The aim is to find, among 11 crystals that contain potassium, one with a mean nearest-neighbour distance of 2.2110 Å, to within 0.0600 Å. The mean nearest-neighbour distance is calculated with PBEsol in CP2K, one candidate at a time. The candidates are listed below with their mean atomic mass, which is already known.

| candidate | mean atomic mass (u) |
|---|---|
| K2SrC2O6 (R-3m) | 26 |
| KBrF4 (I4/mcm) | 32 |
| KHgTe (C2/m) | 122 |
| Rb2KVO8 (I-42m) | 32 |
| KIF4 (I4/mcm) | 40 |
| KCdSb (P4/nmm) | 91 |
| K5Sr2Bi3 (I4/mmm) | 100 |
| KTaSO2 (P4mm) | 57 |
| K4ICl3 (Pm-3m) | 49 |
| KLiTa2O6 (C2) | 50 |
| KRh2P2 (I4/mmm) | 61 |

Earlier results suggest that, within crystals that contain potassium, the mean nearest-neighbour distance is mostly larger where the mean atomic mass is higher. This informs the next choice. First comes KHgTe. Its mean nearest-neighbour distance is 3.0599 Å. Above target. Next is KCdSb, whose mean atomic mass is lower, at 91 u. It returns 3.1662 Å. The rule of thumb fails for KCdSb, whose result lies further from the target. The mean atomic mass is not the only factor. The search goes on. As the value is above the target, KLiTa2O6 is chosen next for its lower mean atomic mass of 50 u. It yields 2.0370 Å. Drawing a straight line through the last two points gives a mean atomic mass of roughly 56 u. Nearest among the rest is KTaSO2 (57 u), yielding 2.1824 Å. The result is close enough to the target, and the search among crystals stops here.